Goal: a density of 14.802 g/cm³ (within 0.010 g/cm³) for Au2Bi (P6_3/mmc), reached by changing the pressure. Calculations were done with SevenNet-0 in SevenNet. Calculations could be set up at 0, 0.5, 1 and 1.5 GPa and at no other settings.

We started at 0.5 GPa, which gave 14.890 g/cm³.

Because pressure raises the density and the last result was too high, the next setting followed directly: 0 GPa. Its run gave 14.798 g/cm³.

That result met the target of 14.802 g/cm³, and no further runs were made.

Between the runs, interpolation placed exactly 14.802 g/cm³ at about 0.022 GPa.